Question: which of these 10 crystals of two elements reaches a transverse speed of sound of 3.170 km/s, within 0.030 km/s? We answer it with MEAM in LAMMPS, one candidate per run.

For every candidate, the mean atomic mass is known in advance. Here it is.

```
candidate         mean atomic mass (u)
CoCu (NiAs type)                  61.2
Co7Pt (Fm-3m)                     76.0
Ni3Pd (Pmmm)                      70.6
Co5Cu (P-6m2)                     59.7
Al6Co (Immm)                      31.5
MgAl (WC type)                    25.6
Ni4Pd (C2/m)                      68.2
CoNi5 (C2/m)                      58.7
CoCu3 (Cmcm)                      62.4
FePd3 (Pmmn)                      93.8
```

Earlier results for crystals of two elements show a pattern. Those with a higher mean atomic mass mostly have a lower transverse speed of sound. This guides our choice. First we calculate FePd3. Its transverse speed of sound is 2.052 km/s. This is too low. So we pick a crystal with a lower mean atomic mass: Al6Co, with 31.5 u. It gives 3.385 km/s. The value is above the target. So the next crystal should have a higher mean atomic mass. Co5Cu has 59.7 u, and it gives 3.005 km/s. This falls short. We try CoNi5, with a lower mean atomic mass of 58.7 u. It gives 3.236 km/s. We made four runs toward the target of 3.170 km/s. None of them found the wanted crystal. By the search rule and these results, its mean atomic mass should be between 58.7 u and 59.7 u. There is no untried candidate in this range. The closest was CoNi5, with 3.236 km/s.